For MoTeSe (P-6m2), I want the biaxial strain in the (0001) plane that puts the volume per atom at 20.9 Å³, within 0.1 Å³. The runs use LDA in SIESTA. My calculations cover -3, -2, -1 and 0 % and nothing else.

The run at 0 % comes first and gives 21.8 Å³.
Because stretching a crystal usually gives it more volume and the current value is too high, the next setting to try is -2 %. It gives 21.2 Å³.
A linear estimate from the last two runs puts the target near -3.0 %, so I run at -3 %, the closest available setting. It gives 20.9 Å³.
It meets the target of 20.9 Å³ within the tolerance, so I made no further runs.